In-plane stress of YSc4N5 (C2/m) as a function of biaxial strain in the (001) plane

Aim: to find the biaxial strain in the (001) plane at which the in-plane stress of YSc4N5 (C2/m) reaches 4.2 GPa, within 0.9 GPa. Method: PBEsol calculations in VASP. Calculations can be carried out at the following settings only: -2, -1, +1 and +2 %.

Run 1, at −1 %, gives −4.6 GPa. The current result is too low. It is known that more stretching needs more tensile stress, so the search moves to +2 %, where the value is 8.2 GPa. Drawing a straight line through the two latest results puts the target near +1.1 %, so the next run is at +1 %. It gives 4.3 GPa. That lies within the tolerance, and no further runs are needed.